We search 13 crystals of space group R3m that contain sulfur for a band gap of 1.48 eV, within 0.10 eV, calculating one candidate at a time with LAK in VASP 6.6.1. Before these calculations, we relax the crystal structures with PBEsol.

We already know the mean atomic mass of every candidate, as the table shows.

```
candidate   mean atomic mass (u)
MgCdSeS                       62
Mn5SeS4                       48
Zn5SeS4                       53
Cd5SeS4                       77
Cd2SeS                        84
Hg2TeS                       140
Zn2TeS                        73
MgZn4Se2S3                    54
Mg2SeS                        40
Cs2SI3Br3                    102
Hg5SeS4                      121
Zn4HgSe2S3                    72
Cd5Te2SeS2                    96
```

Among crystals of space group R3m that contain sulfur, a higher mean atomic mass mostly goes with a smaller band gap, according to earlier results. This guides our next pick. We begin the search with Hg5SeS4 and obtain 0.00 eV. The result falls short, so we pick Cd2SeS, whose mean atomic mass is lower at 84 u. We obtain 1.52 eV. The result lies within the tolerance of the target, which makes this the crystal we seek.